## Selection of a crystal with a specified maximum gap near the Fermi level from point defects in crystals that contain tin

The aim was to identify, among 12 point defects in crystals that contain tin, a crystal whose maximum gap near the Fermi level equals 1.7 eV to within 0.1 eV. Calculations at the LDA level were run with SIESTA for one candidate at a time. For each candidate, the distance to the site's neighbours was determined in earlier calculations. These values are listed in the following table.

| candidate | crystal structure | defect | mean distance to neighbours (Å) |
|---|---|---|---|
| PtSnS4 | P2/m | 6.25% As, −2.25% biaxial strain in the (001) plane | 2.632 |
| GeSn3O8 | Immm | Ga-doped, cell of 24 atoms | 1.995 |
| TiSn3Se2S6 | Cm | P-doped, cell of 24 atoms | 2.539 |
| Mg4GeSnO8 | P3m1 | Zn-doped, cell of 28 atoms | 2.186 |
| Ba2ZrSnO6 | P4/mmm | 8.33% N | 2.081 |
| ZrSn2S6 | – | 5.56% P, sheet | 2.652 |
| CdSnP2 | I-42d | Ga-doped, cell of 40 atoms | 2.361 |
| HfSnO4 | Pmn2_1 | Bi-doped, cell of 24 atoms | 2.207 |
| CdCu2SnTe4 | I-42m | Ag-doped, cell of 32 atoms | 2.710 |
| TiSnO4 | Cmmm | Zr-doped, cell of 24 atoms | 2.068 |
| TiSn3S8 | R-3m | Br-doped, cell of 24 atoms | 2.829 |
| Si2SnC3 | P3m1 | N-doped, cell of 24 atoms | 2.041 |

The selection is guided by earlier results for point defects in crystals that contain tin, in which a larger distance to the site's neighbours mostly went with a smaller maximum gap near the Fermi level. PtSnS4 with 6.25% As was calculated first, yielding a maximum gap near the Fermi level of 0.3 eV. A result below the target was obtained, so Ba2ZrSnO6 with 8.33% N was selected, having a smaller distance to the site's neighbours of 2.081 Å. The calculation gave 2.5 eV. A linear estimate from the last two results placed the target at a distance to the site's neighbours of about 2.281 Å. The nearest candidate left was Bi-doped HfSnO4 (2.207 Å), which gave 1.7 eV. This crystal is therefore the one that was sought, and the search is ended.